Calculations with AM05 in SIESTA were used to find the share of Al replaced by Ga that brought the volume per atom of AlH3 (Fd-3m) to 12.455 Å³, within 0.030 Å³. Settings available for the runs: 0, 25, 50, 75 and 100 %. Nothing in between could be run.

Run 1 was made at 0 % and gave 11.916 Å³. The first run had used a setting at one end of the range, and its result was too low. Only settings on one side were left, so 50 % came next. It gave 12.291 Å³. From a straight line through the last two points, the target lay at about 72 %. At 75 %, the nearest available setting, the result was 12.459 Å³. This result was close enough to the target of 12.455 Å³, within the tolerance, and the search was finished.